Target: a formation energy of -0.3651 eV/atom, within 0.0500 eV/atom. Candidates: 11 crystals of four elements. Each is calculated in turn with LDA in CP2K.

For every candidate, the mean atomic mass is already known. It is listed below.

| candidate | mean atomic mass (u) |
|---|---|
| Al2In2BN5 (R3m) | 36.4 |
| Bi4BrNO4 (C2/m) | 99.4 |
| Cr2BiIBr2 (Pmm2) | 99.9 |
| Sc2AlInN4 (P-4m2) | 36.0 |
| ScAl2InN4 (Pm) | 33.7 |
| Mo2TeSe2S (R3m) | 84.9 |
| GeBi3SbTe7 (P3m1) | 142.9 |
| Bi2Sb2Te5S (Cm) | 133.2 |
| AlBiSb2Te6 (R3m) | 124.5 |
| Al6As3P2N (P3m1) | 38.6 |
| HgPb5TeSe5 (P3m1) | 146.6 |

Among crystals of four elements, those with a higher mean atomic mass mostly have a higher formation energy. The search uses this. Starting with HgPb5TeSe5 gives a formation energy of -0.2704 eV/atom. Above the target. A lower mean atomic mass is needed, so Bi2Sb2Te5S comes next, with 133.2 u. Its result is -0.1885 eV/atom. For Bi2Sb2Te5S, the value moved the wrong way. The mean atomic mass is not the only factor. The search goes on. We need a lower mean atomic mass and take Cr2BiIBr2, with 99.9 u. It returns -0.3960 eV/atom. This crystal meets the target. Done.